At which share of N replaced by C does the volume per atom of HfN (rock salt) reach 12.542 Å³, within 0.040 Å³? This was determined with PBE calculations in VASP 6.6.1. At 0, 25, 50, 75 and 100 %, and at no other setting, runs could be performed.

The first run, at 75 %, gives 12.319 Å³.

With the result too low and no direction yet known, a second calculation at 100 % gives 12.544 Å³.

This lies within the tolerance, so the search ends here.

To obtain 12.542 Å³ exactly, interpolation between the runs suggests a setting of about 99.8 %.